**Dependence of the electron affinity of GeO2 (rutile) on thickness of a film with (100) faces**

At which thickness of a film with (100) faces does the electron affinity of GeO2 (rutile) come to 6.29 eV, within 0.03 eV? This is determined from revPBE calculations carried out in GPAW. The crystal structures used here had previously been relaxed with PBE. Calculations can be carried out only at 6.7, 11.2, 15.6 and 20.1 Å.

A first calculation at 6.7 Å gives 6.04 eV. The search began at an extreme of the available settings. The value obtained there was too low, which leaves only settings on one side. Of these, 11.2 Å is taken next and gives 6.30 eV. With this result inside the tolerance, the search ends.